Which of 9 crystals of space group P6_3/mmc has a density of 5.593 g/cm³, within 0.070 g/cm³? We calculated the density with PBE+D3 in GPAW, one candidate at a time. Below, the candidates are listed with their known mean atomic mass.

| candidate | mean atomic mass (u) |
|---|---|
| CsCaBr3 | 82.54 |
| GaS | 50.89 |
| SnS2 | 60.94 |
| InS | 73.44 |
| InSe | 96.90 |
| SiS2 | 30.74 |
| CsCdBr3 | 97.01 |
| CsMgBr3 | 79.39 |
| InTe | 121.21 |

Among crystals of space group P6_3/mmc, a higher mean atomic mass mostly goes with a higher density, according to earlier results. This trend guided the search.

InS was calculated first. It gives 4.585 g/cm³. The result falls short of the target. InSe, with its higher mean atomic mass of 96.90 u, gives 5.396 g/cm³. The linear estimate for the mean atomic mass is 102.60 u. Among those left, CsCdBr3 is closest, at 97.01 u. Its value is 4.533 g/cm³. The result for CsCdBr3 moved away from the target, against the rule of thumb. The mean atomic mass is not all that counts. To raise the result, we chose InTe, whose mean atomic mass is higher (121.21 u). This gives 5.568 g/cm³. The result lies within the tolerance. This crystal is the one sought for a target of 5.593 g/cm³, found after four runs.